Selection among crystals that contain zirconium by Young's modulus

A crystal is sought among 10 crystals that contain zirconium whose Young's modulus lies within 10.0 GPa of 456.8 GPa. The candidates are calculated in turn with PET-OMAD-S, run in UPET.

For each candidate, the table lists the mean nearest-neighbour distance obtained in earlier calculations.

\begin{tabular}{lr}
\hline
candidate & mean nearest-neighbour distance (Å) \\
\hline
Zr2Hf2CN3 (Cm) & 2.25 \\
Zr4ZnPt (C2/m) & 2.87 \\
Zr3CN2 (P-3m1) & 2.28 \\
ZrB2 (P6/mmm) & 2.06 \\
Zr2TaB6 (R-3m) & 2.02 \\
Zr2TiOs3 (P-3m1) & 2.73 \\
Zr2TiN3 (I4/mmm) & 2.17 \\
Zr2Ti2C3N (R-3m) & 2.21 \\
CaZrPd2Pb (Cmmm) & 2.81 \\
ZrHf2CN2 (Imm2) & 2.25 \\
\hline
\end{tabular}

For crystals that contain zirconium, earlier results suggest that a larger mean nearest-neighbour distance usually comes with a lower Young's modulus, so the choice follows that trend.

We start with Zr2TiN3, which gives 346.9 GPa.

The value is too low. Moving to a smaller mean nearest-neighbour distance, we calculate Zr2TaB6, whose mean nearest-neighbour distance is 2.02 Å, and obtain 471.2 GPa.

Linear estimate from the last two results: the target should lie at a mean nearest-neighbour distance near 2.04 Å. The closest remaining candidate is ZrB2, with 2.06 Å. Its result is 463.1 GPa.

This matches the target of 456.8 GPa within the tolerance. The crystal sought has been found.